## Finding the thickness of a film with (111) faces that gives Ni3Ge (Cu3Au type) a chosen density of states near the Fermi level

The question here is at which thickness of a film with (111) faces the density of states near the Fermi level of Ni3Ge (Cu3Au type) reaches 1.293 states/eV per atom, to within 0.009 states/eV per atom. We answer it with PBEsol calculations in FLEUR MaX-R8.1. The geometries used here come from an earlier relaxation with r2SCAN. The set of possible runs is fixed: 4.1, 6.1, 8.1 and 10.2 Å.

A first calculation at 4.1 Å yields 1.498 states/eV per atom.

With the first run at the end of the available range and its result too high, the search can only move one way. Next is 8.1 Å, which gives 1.272 states/eV per atom.

The target lies between the results at 4.1 Å and 8.1 Å, so the next run is at 6.1 Å, in between. It gives 1.294 states/eV per atom.

That is within the tolerance, and the search is complete.